## Finding the pressure at which CuH4C5SN3 (P2_1) reaches a chosen density

For CuH4C5SN3 (P2_1), the question is what pressure gives a density of 2.304 g/cm³, within 0.020 g/cm³. Runs at different settings were calculated in VASP 6.6.1 with PBE+D3(BJ). No settings other than 0, 2, 4 and 6 GPa can be used in the calculations.

The value at 0 GPa, the first setting tried, is 2.106 g/cm³. The current result is too low. From physics it is known that pressure raises the density. Following this, the next run used 4 GPa and gave 2.441 g/cm³. A linear estimate from the last two runs gives about 2.4 GPa. The next run is therefore made at 2 GPa, the nearest available setting, and gives 2.301 g/cm³. This is within the tolerance of the target, so the search ends here.